Finding the biaxial strain in the (010) plane that gives AlInSbP (Pmm2) a chosen mean nearest-neighbour distance

At which biaxial strain in the (010) plane does AlInSbP (Pmm2) reach a mean nearest-neighbour distance of 2.513 Å, within 0.002 Å? We determine this by r2SCAN calculations with VASP 6.6.1. The runs can only be carried out at the following settings: -1.5, -0.75, 0, +0.75 and +1.5 %.

We begin with +0.75 %, which yields 2.540 Å. Known from physics: stretching a crystal usually moves its atoms apart. With the current value too high, the search moves to −0.75 % and obtains 2.521 Å. Drawing a straight line through the last two results, we expect the target near −1.38 %. The closest setting we can use is −1.5 %. It gives 2.512 Å. Since this value is within the tolerance, we stop here, after three runs.